The maximum atomic spin moment across crystals of two elements and the search for a desired value

To identify, among 11 crystals of two elements, a crystal with a maximum atomic spin moment of 0.429 μB to within 0.100 μB, LDA calculations in CP2K 2026.2 are carried out for one candidate after another. The crystal structures had previously been relaxed with PBE. Previous calculations provide the density of states near the Fermi level for all of the candidates. These values are given below.

| candidate | DOS within 0.2 eV of the Fermi level (states/eV per atom) |
|---|---|
| CrPb (NiAs type) | 0.796 |
| FeGe (P2_13) | 0.929 |
| Ni5Cu3 (I4/mmm) | 1.302 |
| Fe2Ni (I4/mmm) | 0.808 |
| MoO2 (P4_2/mnm) | 1.214 |
| VO2 (P4_2/mnm) | 0.540 |
| Ni2H (R-3m) | 1.166 |
| Fe5Ni2 (C2/m) | 0.925 |
| MnP (Pnma) | 0.509 |
| FeCu4 (R-3m) | 1.045 |
| FeSb2 (Pnnm) | 0.898 |

In earlier results for crystals of two elements, the densities of states near the Fermi level and maximum atomic spin moments have mostly moved in opposite directions, a higher density of states near the Fermi level usually meaning a smaller maximum atomic spin moment. The selection follows this pattern.

1. Starting with MnP, one obtains a maximum atomic spin moment of 1.630 μB.
2. As the result exceeds the target, the next candidate should have a higher density of states near the Fermi level. CrPb, with 0.796 states/eV per atom, yields 3.715 μB.
3. With CrPb, the value has moved in the wrong direction, so factors other than the density of states near the Fermi level must play a part. The search goes on. To lower the result, a candidate with a higher density of states near the Fermi level is needed, and Ni5Cu3 (1.302 states/eV per atom) is calculated next, giving 0.425 μB.

This is the crystal that was sought, and the search ends after three runs.